Among 12 crystals that contain sulfur, we look for one whose maximum zone-centre phonon frequency without LO shift equals 347 cm⁻¹, within 10 cm⁻¹, calculating one candidate after another with SevenNet-0 in SevenNet 0.13.0. For each candidate, earlier calculations supply the volume per atom, shown in the table that follows.

| candidate | structure | volume per atom (Å³) |
|---|---|---|
| MgHg2Te2S | Imm2 | 32.28 |
| CeSO | half-Heusler | 18.47 |
| SnPbSO2 | P4/mmm | 17.39 |
| Ca2SO | P4/mmm | 19.24 |
| GeSnSeS3 | Ima2 | 23.45 |
| HfSnS4 | R-3m | 21.14 |
| HfSO5 | Pnma | 16.02 |
| Zn6SeSO4 | P-3m1 | 12.29 |
| SnPb2SeS2 | Cm | 27.45 |
| Ag2GeTeS2 | Imm2 | 25.96 |
| MgZnS2 | P-4m2 | 21.68 |
| K2TaNbS6 | P4/mmm | 22.77 |

Earlier results for crystals that contain sulfur show that those with a larger volume per atom mostly have a lower maximum zone-centre phonon frequency without LO shift. This guides the choice of the next candidate. For the first candidate, Zn6SeSO4, the calculation yields a maximum zone-centre phonon frequency without LO shift of 431 cm⁻¹. Too high, so we turn to HfSO5, whose volume per atom of 16.02 Å³ is larger. It gives 1220 cm⁻¹. The result for HfSO5 increases the distance to the target, against expectation from its volume per atom. The search proceeds with other candidates. Since the value is too high, the next choice is MgHg2Te2S, with a larger volume per atom of 32.28 Å³. The calculation returns 274 cm⁻¹. To bring the result up toward the target, we choose a smaller volume per atom: SnPb2SeS2 with 27.45 Å³, giving 219 cm⁻¹. With SnPb2SeS2, the result moves the wrong way despite the rule of thumb. Other factors besides the volume per atom matter, and the search goes on. Since the value is too low, the next choice is Ag2GeTeS2, with a smaller volume per atom of 25.96 Å³. The calculation returns 348 cm⁻¹. With this result, the crystal matches the target, and the search finishes.